### CdI2 (single layer): the band gap as a function of the biaxial strain in its plane

This search looks for the biaxial strain in its plane at which the band gap of CdI2 (single layer) equals 2.61 eV, with a tolerance of 0.01 eV. The calculations are done with WC in SIESTA 5.4.2. Calculations are available only at 0, +0.75, +1.5 and +2.25 %.

The search begins at 0 %, which gives 2.53 eV. A value too low at the extreme setting leaves settings on one side only. Of these, +0.75 % comes next. Its result is 2.56 eV. A straight line through the last two runs reaches the target at about +2.00 %. The nearest available setting is +2.25 %, which gives 2.61 eV. This is within the tolerance, and the search ends.